Which pressure gives Y2GaInO6 (P-6m2) the wanted minimum direct gap

This entry tracks a search over pressure for Y2GaInO6 (P-6m2). The target is a minimum direct gap of 2.50 eV within 0.01 eV, and each run uses revPBE in VASP. Of all possible settings, only 0, 1.5, 3 and 6 GPa can be used in a run.

The search starts at 0 GPa, which gives 2.43 eV. Undershoot on run one, taken at the limit of the settings. Moving inward to 1.5 GPa, the value is 2.50 eV. Close enough to 2.50 eV. Done after two runs.